Which of 11 crystals of space group Cmcm has a density of 6.5 g/cm³, within 0.2 g/cm³? You calculate the density for one candidate at a time with PBEsol in VASP 6.6.1.

The table gives the mean atomic mass, already known, for every candidate.

```
candidate,mean atomic mass (u)
MgAs2O5,31.77
K2SiO3,25.71
VZnO3,32.86
MnAgO2,48.70
CaRhO3,38.20
Ti3O5,27.95
ScCN2F,20.80
Li4PbO4,33.22
NaTaO3,50.39
MgAl2Cu,35.45
MgHf2O5,57.66
```

We pick candidates with a simple rule that holds for crystals of space group Cmcm: a higher mean atomic mass usually comes with a higher density. For CaRhO3, the first candidate, you obtain 5.8 g/cm³. Since the value falls short of the target, NaTaO3 comes next, with a higher mean atomic mass of 50.39 u. It gives 7.1 g/cm³. From a linear estimate, the target sits at a mean atomic mass of about 44.76 u. MnAgO2, with 48.70 u, is the nearest candidate left and gives 6.6 g/cm³. That matches the target of 6.5 g/cm³, and the search ends after three runs.